Among 9 crystals of four elements, one with a maximum zone-centre phonon frequency without LO shift of 423.5 cm⁻¹, within 20.0 cm⁻¹, was sought. The maximum zone-centre phonon frequency without LO shift was calculated for one candidate at a time with SevenNet 0.13.0 at the SevenNet-l3i5+D3(BJ) level. For each candidate, the volume per atom was determined in earlier calculations. These values are listed in the following table.

\begin{tabular}{lrr}
\hline
candidate & structure & volume per atom (Å³) \\
\hline
Sr2ZrSnO6 & I4/m & 13.835 \\
Zr6TiGeO16 & C2 & 11.222 \\
Bi2Sb2Te5Se & Pm & 31.714 \\
BaMgTi2O6 & R3m & 12.551 \\
YTaPb2O6 & Amm2 & 15.741 \\
K2Li2GeSe4 & Fddd & 26.079 \\
Al2GaB3N6 & Cm & 8.793 \\
HfTi2Pb3O9 & Cm & 13.236 \\
Ca2TiSnO6 & P4/mmm & 12.356 \\
\hline
\end{tabular}

In earlier results for crystals of four elements, candidates with a larger volume per atom mostly showed a lower maximum zone-centre phonon frequency without LO shift. The search is directed accordingly. The first candidate was YTaPb2O6, for which a maximum zone-centre phonon frequency without LO shift of 766.4 cm⁻¹ was obtained. The value exceeds the target. Accordingly, K2Li2GeSe4, whose volume per atom is larger at 26.079 Å³, was calculated next and yielded 415.7 cm⁻¹. The target of 423.5 cm⁻¹ is thus met within the tolerance, and the search is concluded after two runs.